Pressure and the lattice parameter c of PbTiO3 (P4mm)

The question addressed here is at which pressure the lattice parameter c of PbTiO3 (P4mm) comes to 3.9071 Å within 0.0080 Å. Calculations with PBEsol in SIESTA provide the answer. Runs can be carried out at 0, 2.5, 5, 7.5 and 10 GPa, and at no other setting.

Starting at 0 GPa, the calculation returns 4.0456 Å. The value obtained so far is too high. Since pressure usually shortens the lattice parameters, the next run uses 5 GPa, which gives 3.9356 Å. Because the previous step fell short, the setting is advanced to 7.5 GPa. The result is 3.9092 Å. This is within the tolerance, and the search ends after three runs.

The following table gives all runs in the order in which they were carried out.

| pressure (GPa) | c (Å) |
|---|---|
| 0 | 4.0456 |
| 5 | 3.9356 |
| 7.5 | 3.9092 |